### Which share of Ga replaced by Al brings GaN (wurtzite) to the wanted density

At which share of Ga replaced by Al does GaN (wurtzite) reach a density of 3.74 g/cm³, within 0.10 g/cm³? I worked this out with WC calculations in SIESTA 5.4.2. The setup allows runs at 0, 33.3, 50, 83.3 and 100 %, but not at any other setting.

At 0 %, the first result was 6.03 g/cm³.
After the first result came back too high at an end of the range, the search could only go one way. 50 % was next in line and returned 4.69 g/cm³.
The last two runs, joined by a straight line, point to roughly 85 %. I used 83.3 %, the closest available, and it gave 3.73 g/cm³.
This lands close enough to the target of 3.74 g/cm³, and the search ended after three runs.